**Dependence of the mean nearest-neighbour distance of WMoN2 (P3m1) on biaxial strain in the (0001) plane**

The target is a mean nearest-neighbour distance of 2.1643 Å for WMoN2 (P3m1), within 0.0007 Å. The corresponding biaxial strain in the (0001) plane is located by a sequence of PET-OMat-S calculations in UPET 0.3.1. Calculations can be carried out only at -2.4, -1.6, -0.8 and 0 %.

The first run, at −0.8 %, gives 2.1592 Å.

The current value is too low. It is known that stretching a crystal usually moves its atoms apart. The search therefore moves to 0 %, which yields 2.1639 Å.

Since this is within the tolerance, the search terminates here, having required two runs.